Which share of Ir replaced by Co gives Ir (fcc) the right lattice parameter a

Here we're looking for the share of Ir replaced by Co that gives Ir (fcc) a lattice parameter a of 3.619 Å, within 0.020 Å. The calculations are done with PET-OMat-S in UPET 0.3.1. The runs are limited to 0, 25, 75 and 100 %, with nothing in between.

Our first run is at 0 %, and it comes out at 3.872 Å. Too high on the first try, and that was at the end of the range, so there is nothing further in that direction. We go to 75 %, which comes out at 3.618 Å. That's within the tolerance of the target, so we can stop here.